**Screening crystals of space group R3 for a chosen value of the band gap**

The task is to find, among 11 crystals of space group R3, a crystal whose band gap is 4.4 eV to within 0.1 eV. Candidates are computed one by one with B3LYP in VASP 6.6.1. Note for reference: the atomic positions and cells were relaxed with PBEsol before these calculations were run.

As a guide, the following table lists the mean atomic mass of each candidate, which is known beforehand.

| candidate | mean atomic mass (u) |
|---|---|
| Sc2AlGaS6 | 37.90 |
| Li2GeTeO6 | 31.01 |
| AlGa2InO6 | 37.72 |
| Ni3TeO6 | 39.97 |
| ScGa2BiO6 | 48.94 |
| Hf3Si3N8 | 52.27 |
| ScAlGaBiO6 | 44.66 |
| ScAlIn2O6 | 39.76 |
| AlGaBi2O6 | 61.07 |
| AlGa3O6 | 33.21 |
| Y2ScAlO6 | 34.57 |

The choice is guided by what earlier results show for crystals of space group R3, namely that a higher mean atomic mass mostly comes with a smaller band gap.

The first candidate is ScGa2BiO6, with a band gap of 4.7 eV. The result lies above the target. We therefore move to Hf3Si3N8, with a higher mean atomic mass of 52.27 u, and obtain 4.4 eV. Since the result lies within the tolerance, this is the crystal sought and no further candidates need checking.